The task is to find, among 10 crystals that contain aluminium, one whose formation energy is -0.183 eV/atom within 0.040 eV/atom. The formation energy comes from PET-OMat-S calculations in UPET 0.3.1, run for one candidate at a time.

Here is the mean nearest-neighbour distance of each candidate, taken from earlier calculations:

| candidate | structure | mean nearest-neighbour distance (Å) |
|---|---|---|
| AlGaPN | Pmc2_1 | 2.07 |
| Al3Co3CuPt | P4mm | 2.48 |
| Ba2TaAlSe6 | P4/mmm | 2.74 |
| Al6NiAg | P-6m2 | 2.52 |
| Al3CuPtRh | P4mm | 2.61 |
| Al2RhMo | P4/mmm | 2.66 |
| AlIn5Sb6 | Immm | 3.08 |
| YScAlN3 | Cmmm | 2.10 |
| Sc2AlGa3N6 | P2/m | 2.13 |
| AlAu5 | P-62m | 2.86 |

The choice follows a trend seen in earlier results for crystals that contain aluminium: those with a larger mean nearest-neighbour distance mostly have a higher formation energy as well.

First up is Al3CuPtRh. Its formation energy comes out at -0.745 eV/atom.

Too low. The next candidate is AlIn5Sb6, whose mean nearest-neighbour distance is larger at 3.08 Å, and it gives 0.090 eV/atom.

The straight line through the two most recent results crosses the target at a mean nearest-neighbour distance of about 2.93 Å. AlAu5, at 2.86 Å, is the closest candidate left and gives -0.164 eV/atom.

That is within the tolerance, so this crystal is the one being looked for.